The question for AlB5P6 (Cm) is at which strain along [100] under uniaxial stress its transverse strain reaches 0.19 %, within 0.03 %. We answer it with PBE calculations in VASP. We can run the calculations at -1.6, -0.8, +0.8 and +1.6 % and at no other settings.

First up is -0.8 %, giving 0.13 %.

So far the result is too low. We know that a crystal that is stretched in one direction usually shrinks across it, so that points to -1.6 % as the next setting. It gives 0.26 %. Bottom line: no available setting meets the tolerance. The results for neighbours -1.6 % and -0.8 % sit on either side of 0.19 %. The nearer one is -0.8 %, at 0.13 %, and a straight-line fit between the two reaches the target at about -1.17 %.